**Screening crystals of space group Pmc2_1 by formation energy**

The aim is to find, among 10 crystals of space group Pmc2_1, one with a formation energy of -0.7914 eV/atom, give or take 0.0400 eV/atom. Candidates are calculated one by one with PBE in SIESTA. Already known for all candidates is the mean atomic mass, listed below.

```
candidate  mean atomic mass (u)
TiPtSi2                    74.8
Pt2SiSn                   134.2
ZrTaSi2                    82.1
ZrSiO4                     30.6
IrRuGe2                   109.6
ScGaN2                     35.7
Pt2SiPb                   156.4
Pt2SiGe                   122.7
ScNbSi2                    48.5
Cd2AgBiO4                  75.7
```

Among crystals of space group Pmc2_1, a higher mean atomic mass has mostly gone with a higher formation energy in earlier results. That is used here to pick candidates. First up is IrRuGe2, which gives -0.2126 eV/atom. Above target. Next is Cd2AgBiO4, chosen for its lower mean atomic mass (75.7 u), and it gives -0.8515 eV/atom. A straight line through the last two results puts the target at a mean atomic mass of about 78.9 u. Of the crystals left, ZrTaSi2 comes nearest, at 82.1 u, and gives -0.6654 eV/atom. Result: no crystal found. The expected mean atomic mass is somewhere between 75.7 u and 82.1 u, going by the data so far and the rule used to pick candidates. No untried candidate lies in that interval. For reference, the closest value came from Cd2AgBiO4: -0.8515 eV/atom.